**Finding the strain along [11-20] under uniaxial stress that gives AlGa2N3 (P3m1) a chosen volume per atom**

The aim here is to find the strain along [11-20] under uniaxial stress at which the volume per atom of AlGa2N3 (P3m1) reaches 11.28 Å³, to within 0.01 Å³. This was done with calculations using CHGNet 0.3.0 in the chgnet package. The calculations were limited to the settings -1.5, 0, +1.5 and +3 %. Any answer therefore refers to one of these values rather than to a point in between.

The first run, at +1.5 %, gives 11.38 Å³. It is known that stretching a crystal usually gives it more volume. As the result up to this point was too high, this pointed towards -1.5 %, which gave 11.28 Å³. The result is within the tolerance of the target, so the search finished after two runs.